My question here is simple: what pressure brings the density of NbInS4 (R-3m) to 4.7 g/cm³, give or take 0.1 g/cm³? To find out, I ran PET-OMat-S calculations in UPET. The settings available to me were limited to 0, 5, 10 and 20 GPa.

The first calculation, at 0 GPa, comes out at 4.4 g/cm³. So far the value was too low. It is well established that pressure raises the density, so the next setting to try was 10 GPa, and it gave 4.9 g/cm³. The linear estimate from the last two runs is about 6.0 GPa. The nearest setting I can use is 5 GPa, which gives 4.7 g/cm³. This is within the tolerance, so the search is over.